For KLaNbRuO6 (F-43m), we searched for the strain along [111] under uniaxial stress that brings the transverse strain to -0.38 %, allowing a deviation of 0.10 %, using PBEsol as implemented in VASP. Runs are available at -3, -1.5, +1.5 and +3 % and at no other settings.

The first run, at -3 %, gives 1.13 %.

The value so far is too high. Since a crystal that is stretched in one direction usually shrinks across it, the next run moved to +1.5 %, which gave -0.40 %.

This is close enough to -0.38 % to satisfy the tolerance, and the search stops at this point.

By interpolation between the runs, the setting for exactly -0.38 % is about +1.44 %.